We used GPAW with PBEsol to work out which biaxial strain in the (001) plane gave Si3Ge2SnN8 (Pm) a band gap of 2.44 eV, allowing 0.02 eV either way. Only the settings 0, +1.2, +2.4 and +3.6 % are admissible for the calculations.

We opened with a run at 0 %. It returned 2.55 eV.
That first run, at the outermost setting, gave a value that was too high. Nothing lay past it, so we went the other way to +1.2 %, and the result was 2.43 eV.
This result was close enough to the target of 2.44 eV, and the search ended after two runs.